Let's find which strain along [0001] under uniaxial stress brings the volume per atom of Bi7Sb (R3m) to 35.982 Å³, within 0.040 Å³. The calculations use PBE in Quantum ESPRESSO. The set of possible runs is limited to -2, -1, 0, +1 and +2 %.

Our first setting is 0 %, and it gives 36.390 Å³.
The value so far is too high. We know that stretching a crystal usually gives it more volume, so the next setting should lie on the side that corrects this. That points to −1 %, which gives 36.180 Å³.
A straight line through the last two results hits the target at roughly −1.9 %. The nearest setting to that is −2 %, which gives 35.973 Å³.
So the result falls within the tolerance, and the search is finished after three runs.

The table below gathers the runs we just walked through, listed in the order they were done.

| strain (%) | volume per atom (Å³) |
|---|---|
| 0 | 36.390 |
| −1 | 36.180 |
| −2 | 35.973 |